## Density of ZnCd5Se3S3 (P3m1) as a function of biaxial strain in the (10-10) plane, and where it meets the target

For ZnCd5Se3S3 (P3m1), the aim is to find the biaxial strain in the (10-10) plane at which the density becomes 5.262 g/cm³, within 0.007 g/cm³. This was done with PBEsol, using VASP 6.6.1. I should say that runs are possible at -2.25, -1.5, -0.75 and 0 % and at nothing in between.

The first run was at 0 %, with a result of 5.208 g/cm³. The value so far is too low. Since stretching a crystal usually lowers its density, the next setting belongs on the side that corrects this, so I tried -1.5 %, which gives 5.277 g/cm³. The results at -1.5 % and 0 % bracket the target, so the next run was at -0.75 %. It gave 5.242 g/cm³. The search ends without a setting that meets the tolerance. The target of 5.262 g/cm³ falls between the results for -1.5 % and -0.75 %, which are neighbours among the available settings, yet neither is close enough. The nearer one is -1.5 %, with 5.277 g/cm³, and a straight line between the two results reaches the target at about -1.18 %.